We run GPAW with LDA at several values of the share of Ga replaced by B until the formation energy of AlGa3In2As6 (Cm) lies within 0.0200 eV/atom of −0.0549 eV/atom. The setup permits runs at 0, 33.3, 66.7 and 100 %. No intermediate or further settings enter the calculation.

At 0 %, the first calculation yields −0.2894 eV/atom.

With the first setting at the edge of the range and its value too low, the search has only one direction to go. It proceeds to 66.7 %, which gives −0.0529 eV/atom. With this result inside the tolerance around the target of −0.0549 eV/atom, the search concludes after two runs.